The task is to find the pressure at which the density of SrYGaO4 (I4mm) reaches 6.115 g/cm³, within 0.030 g/cm³. Each run is a PBE calculation in VASP. Calculations can be performed at 0, 4, 8, 12 and 16 GPa only.

The initial run is made at 0 GPa and gives 5.702 g/cm³. The current value is too low. Since pressure raises the density, the next run uses 8 GPa, which gives 6.002 g/cm³. The last two runs define a straight line that meets the target at about 11.0 GPa. The nearest possible setting, 12 GPa, yields 6.134 g/cm³. The result matches the target 6.115 g/cm³ within the tolerance, so no further runs are needed.